Question: at which strain along [0001] under uniaxial stress does the volume per atom of Si3Ge (P3m1) reach 20.90 Å³, within 0.03 Å³? Answered by calculations with PBE in VASP 6.6.1. Restriction: the setting is limited to -1.6, -0.8, 0, +0.8 and +1.6 %.

The first run is at -0.8 % and gives 21.00 Å³. The value is too high. Given that stretching a crystal usually gives it more volume, the appropriate next setting is -1.6 %. The run with -1.6 % gives 20.88 Å³. This is within the tolerance, and the search ends.